Finding a specified density among crystals of two elements

Among 10 crystals of two elements, we seek one whose density equals 3.0 g/cm³ within 0.2 g/cm³. The density is computed with r2SCAN+D4 in the unnamed plane-wave code, for a single candidate per run. The table below lists the mean atomic mass of each candidate, which is already known.

```
candidate    structure  mean atomic mass (u)
BP         zinc blende                    21
BN            P6_3/mmc                    12
HgTe              Cmcm                   164
PbS            WC type                   120
BaO          rock salt                    77
GaSb       zinc blende                    96
Cu2O             Pn-3m                    48
GaP        zinc blende                    50
LiF           wurtzite                    13
GaAs       zinc blende                    72
```

For crystals of two elements, earlier results indicate that the density is mostly higher when the mean atomic mass is higher. The next candidate is chosen with this in mind.

The first calculation, for GaP, gives 4.2 g/cm³. We are above the target and go to a lower mean atomic mass: the calculation for BP, with a mean atomic mass of 21 u, yields 3.0 g/cm³. That meets the target of 3.0 g/cm³, so the search stops with this crystal.